To find the share of Te replaced by S at which Cd4Te3Se (Amm2) has a Debye temperature of 175.5 K, within 2.0 K, a series of r2SCAN calculations was run in VASP. Only the settings 0, 33.3, 66.7 and 100 % were available for the runs.

Starting from 66.7 %, the first result is 188.9 K. This is too high, and a single run does not show which direction to go, so a second run is made at 33.3 %. It gives 175.9 K. The result lies within the tolerance, and the search is complete after two runs.